Question: at which biaxial strain in the (0001) plane does the mean nearest-neighbour distance of WMoTe2S2 (P3m1) reach 2.5137 Å, within 0.0010 Å? Calculations with PBE+D3(BJ) in VASP 6.6.1 answer it. The only available settings are -1.5, -0.75, 0, +0.75 and +1.5 %.

The search starts at +1.5 %, which gives 2.5290 Å.

Stretching a crystal usually moves its atoms apart. With the current value too high, the next setting is 0 %, which yields 2.5190 Å.

A straight line through the two latest runs hits the target at about −0.80 %. At −0.75 %, the nearest available setting, the result is 2.5142 Å.

The result is within tolerance, which ends the search after three runs.

Below are all runs from this page, in the order they were made.

```
strain (%)	mean nearest-neighbour distance (Å)
1.5	2.5290
0	2.5190
-0.75	2.5142
```